Among 8 crystals that contain titanium, we look for one whose Fermi velocity comes to 2.90 ×10⁵ m/s, allowing 0.09 ×10⁵ m/s. The Fermi velocity is obtained with WC in SIESTA 5.4.2, candidate by candidate. Before these calculations, all structures were relaxed with r2SCAN. The table below lists the mean atomic mass of each candidate, which is already known.

| candidate | mean atomic mass (u) |
|---|---|
| TiMoCN (R3m) | 42.46 |
| TiFeNiPt (P4mm) | 89.37 |
| TiVN2 (R-3m) | 31.71 |
| TiMoC2 (R-3m) | 41.96 |
| Ti2AlC (R3m) | 33.68 |
| TiSe (NiAs type) | 63.42 |
| TiTaRu2 (P4/mmm) | 107.74 |
| TiPdSi2 (P4/mmm) | 52.61 |

Among crystals that contain titanium, a higher mean atomic mass has mostly gone together with a lower Fermi velocity in earlier results, and the search makes use of this.

The search starts with TiVN2. Its Fermi velocity is 4.72 ×10⁵ m/s.

Above the target as it is, this result calls for a crystal with a higher mean atomic mass. The choice falls on TiFeNiPt, with 89.37 u, which gives 2.88 ×10⁵ m/s.

Here the target of 2.90 ×10⁵ m/s is met, and the crystal in question has been found after two runs.